# Picking a crystal with a set basal-plane thermal expansion coefficient at 300 K from crystals that contain thallium

Which of 11 crystals that contain thallium has a basal-plane thermal expansion coefficient at 300 K of 15.08 ×10⁻⁶/K, within 0.20 ×10⁻⁶/K? The basal-plane thermal expansion coefficient at 300 K is calculated for one candidate at a time, with PBEsol in VASP. Below, the Debye temperature of each candidate is given as found in earlier calculations.

\begin{tabular}{lrr}
\hline
candidate & structure & elastic Debye temperature (K) \\
\hline
LuTlTe2 & R-3m & 172.9 \\
YTlTe2 & R-3m & 182.5 \\
InTlS2 & R-3m & 224.2 \\
LuTlS2 & R-3m & 232.0 \\
LuTlSe2 & R-3m & 201.5 \\
YTlSe2 & R-3m & 214.9 \\
YTlS2 & R-3m & 252.1 \\
NaTlO2 & R-3m & 321.0 \\
InTlTe2 & I4/mcm & 150.7 \\
RbTlO2 & R-3m & 252.9 \\
GaTlAsP & R3m & 256.4 \\
\hline
\end{tabular}

For crystals that contain thallium, earlier results suggest that the Debye temperature and the basal-plane thermal expansion coefficient at 300 K tend to move in opposite directions. Candidates with a higher Debye temperature are therefore expected to have a smaller basal-plane thermal expansion coefficient at 300 K. The search begins with InTlS2. Its basal-plane thermal expansion coefficient at 300 K is 9.45 ×10⁻⁶/K. Too low. A lower Debye temperature should help, so YTlTe2 (182.5 K) comes next and yields 14.97 ×10⁻⁶/K. This crystal is the one that was looked for, and the search ends here.